Which biaxial strain in the (110) plane gives ScVO4 (I4_1/amd) an in-plane stress of −3.4 GPa, within 0.6 GPa? We address this with MACE-MPA-0 calculations in MACE 0.3.16. Calculations are available only at -3, -1.5, +1.5 and +3 %.

We start at −3 %. This gives −6.9 GPa. The current result is too low. It is known that more stretching needs more tensile stress. This points to −1.5 %, which yields −3.3 GPa. It matches −3.4 GPa within the tolerance. The search ends after two runs. Between the runs, interpolation gives about −1.54 % for exactly −3.4 GPa.